The minimum direct gap of crystals that contain germanium and the choice of a candidate

Among 15 crystals that contain germanium, a crystal is sought whose minimum direct gap is 2.1 eV, within 0.1 eV. Each candidate is calculated in turn with PBE0@PBE, using GPAW. The crystal structures had been relaxed beforehand with a different method, rev-vdW-DF2.

Known values of the mean atomic mass for the candidates are as follows.

| candidate | structure | mean atomic mass (u) |
|---|---|---|
| Ge2As2Te5 | P-3m1 | 103.7 |
| Ge8TeSe4S3 | Pm | 70.0 |
| Ge7SnSe6S2 | Pm | 72.8 |
| Ge2AsF | Pmn2_1 | 59.8 |
| GeF2 | P2_12_12_1 | 36.9 |
| Ge2SeS | Pmn2_1 | 64.1 |
| Ge5Sn3TeSe7 | Pm | 87.5 |
| Ge3SnSe3S | Pm | 75.7 |
| Ge2TeSe | Pmc2_1 | 88.0 |
| GeBi4Te7 | P-3m1 | 150.1 |
| GeSnS2 | Pmn2_1 | 63.9 |
| GeSiC2 | P-6m2 | 31.2 |
| Mg3GeO4 | Cm | 26.2 |
| GeSnSeS | Pm | 75.6 |
| MgGeO2 | Cmc2_1 | 32.2 |

Earlier results for crystals that contain germanium show that those with a higher mean atomic mass mostly have a smaller minimum direct gap. This guides the choice of candidates.

First, Ge8TeSe4S3 is calculated, giving 1.6 eV. As the value is below the target, Ge2AsF is tried next, having a lower mean atomic mass (59.8 u). It yields 2.1 eV. This lies within the tolerance of the target, and the crystal is the one looked for. The search ends after two runs.